We want a crystal with an ionisation energy of 6.7 eV, give or take 0.1 eV, from a set of 13 single layers. Each candidate gets its own HSE06@PBE calculation in GPAW 26.7.0. The geometries used here had been relaxed with r2SCAN+D3(BJ) first.

We have the band gap for all candidates from earlier calculations. They are listed here.

```
candidate,band gap (eV)
HfPt2S6,2.416
PtO2,3.279
Sb4Te5Se,0.949
HfS2,2.231
ZrPbBr6,4.028
SiH,2.923
InTe,2.182
W2SeS3,2.295
ZrHf4Se10,1.401
Hf3SeS5,2.061
LaI3,5.138
ZrHf2Se6,1.401
HfSe2,1.437
```

In earlier results for single layers, the ionisation energy was mostly higher where the band gap was larger. This helps decide which candidate to try. The first candidate is HfS2. Its ionisation energy comes out at 6.9 eV. Since the result is too high, we turn to Hf3SeS5, which has a smaller band gap (2.061 eV). It gives 6.7 eV. Found it after two runs. The search ends.